# Target volume per atom of SiGe8SnC2 (Cm) reached through the biaxial strain in the (010) plane

For SiGe8SnC2 (Cm), the biaxial strain in the (010) plane giving a volume per atom of 18.992 Å³ (within 0.040 Å³) is determined by a series of PET-MAD-S 1.6 runs in UPET. No settings other than -1.6, -0.8, 0, +0.8 and +1.6 % were considered in the runs.

At 0 %, the first run yields 19.439 Å³. So far the value is too high. -1.6 % is tried next, since stretching a crystal usually gives it more volume. It gives 19.011 Å³. The target of 18.992 Å³ is met within the tolerance, and the search is stopped.